The question is which of 12 crystals that contain chlorine has a band gap within 0.2 eV of 4.5 eV. Calculations with LDA in Elk 10.4.9 are made for one candidate after another. The structures were not relaxed at the level used here. They were relaxed beforehand with PBE.

The table below gives the known mean atomic mass for every candidate.

```
candidate           mean atomic mass (u)
CsRbICl (P4mm)                        95
Ca3PCl3 (Pm-3m)                       37
Li6BrClO2 (P4/mmm)                    19
AgCl (wurtzite)                       72
AuCl (P6_3/mmc)                      116
Cd2AsCl (P3m1)                        84
YClO (P4/nmm)                         47
GaCdS2Cl (P2/m)                       56
CsRbClF (P4mm)                        68
Zr2NCl (P-6m2)                        58
Li4BrCl3 (Cmmm)                       27
Rb2WCl6 (Fm-3m)                       63
```

Among crystals that contain chlorine, a higher mean atomic mass mostly goes with a smaller band gap, as earlier results show. The search uses this to choose the next candidate. Beginning with Cd2AsCl, the calculated band gap is 0.0 eV. A result that is too low calls for a lower mean atomic mass. The candidate Li6BrClO2 has 19 u. It yields 4.4 eV. With this result, the target of 4.5 eV is met within the tolerance. The crystal sought has thus been found.